Ba2ZnBiAs (Ima2): the density as a function of the strain along [100] under uniaxial stress

The task is to determine the strain along [100] under uniaxial stress that brings the density of Ba2ZnBiAs (Ima2) to 5.839 g/cm³ ± 0.004 g/cm³, by calculations with MACE-MPA-0 in MACE. Results can be obtained at 0, +0.8, +1.6 and +2.4 %, but not at intermediate settings.

Run one is made at 0 % and gives 5.926 g/cm³. So far the result is too high. It is known that stretching a crystal usually lowers its density. The search therefore moves to +1.6 %, which gives 5.869 g/cm³. A linear estimate from the last two results puts the target near +2.44 %. The closest setting available, +2.4 %, gives 5.841 g/cm³. With the target at 5.839 g/cm³, the result falls within the tolerance. The search therefore stops.

All runs are collected in the following table, in chronological order.

```
strain (%)  density (g/cm³)
0                     5.926
1.6                   5.869
2.4                   5.841
```